## Selecting from crystals of space group Cm by their band gaps

The aim of this search is to find which of 11 crystals of space group Cm has a band gap of 2.88 eV, within 0.10 eV. The band gap is calculated with LAK in VASP for one candidate at a time. The following table collects the formation energy of every candidate, taken from earlier calculations.

```
candidate	formation energy (eV/atom)
Al3Ga2Sb4As	-0.298
SnPbBiSbCl2O4	-1.554
Mg4Te3S	-1.101
Al4GaSb4As	-0.289
ScAl3N4	-1.587
In4As3P	-0.446
Si2Ge3Sn	0.092
Al4As3P	-0.614
Ti2SnPb3O9	-2.330
Ga4As3P	-0.490
YAl2GaN4	-1.191
```

Earlier results suggest a useful rule for crystals of space group Cm: where the formation energy is higher, the band gap is mostly smaller. The search followed this rule in choosing candidates.

Starting with Si2Ge3Sn, the calculated band gap is 0.50 eV.

The value falls short of the target, and the search therefore moves to a lower formation energy. For YAl2GaN4, with a formation energy of -1.191 eV/atom, the result is 2.86 eV.

The result agrees with the target of 2.88 eV within the tolerance, and the search among the crystals ends here.